Which biaxial strain in the (11-20) plane yields the wanted density in Si3Ge7 (R3m)

Which biaxial strain in the (11-20) plane gives Si3Ge7 (R3m) a density of 4.34 g/cm³? A deviation of up to 0.01 g/cm³ is accepted. The density is calculated with PBE in VASP 6.6.1. Runs are possible only at -0.5, 0, +0.5 and +1 %.

Start at -0.5 %. This gives 4.38 g/cm³.

The value so far is too high. Since stretching a crystal usually lowers its density, the next setting is 0 %. It gives 4.34 g/cm³.

Close enough to the target of 4.34 g/cm³. The search ends after two runs.